# Search among crystals of space group I-42d for a target formation energy

The aim is to find, among 10 crystals of space group I-42d, one with a formation energy of -0.73 eV/atom, within 0.10 eV/atom. Candidates are calculated one after the other with r2SCAN in VASP 6.6.1. The following table gives the mean atomic mass of each candidate, known before the search.

```json
[
  {"candidate": "NaInS2", "mean atomic mass (u)": 50},
  {"candidate": "Al2GeSe", "mean atomic mass (u)": 51},
  {"candidate": "Cd2TeS", "mean atomic mass (u)": 96},
  {"candidate": "MgGeN2", "mean atomic mass (u)": 31},
  {"candidate": "CO2", "mean atomic mass (u)": 15},
  {"candidate": "GeSn3", "mean atomic mass (u)": 107},
  {"candidate": "ZnBeO2", "mean atomic mass (u)": 27},
  {"candidate": "Ga2SiSe", "mean atomic mass (u)": 62},
  {"candidate": "NaBO2", "mean atomic mass (u)": 16},
  {"candidate": "SiSn3", "mean atomic mass (u)": 96}
]
```

Among crystals of space group I-42d, a higher mean atomic mass has mostly gone with a higher formation energy in earlier results. The search uses this as a guide. The search starts with ZnBeO2, which gives -2.29 eV/atom. The result falls short of the target. Next comes Cd2TeS, whose mean atomic mass is higher at 96 u. Result: -0.66 eV/atom. With this result inside the tolerance, the crystal is identified and the search is complete after two runs.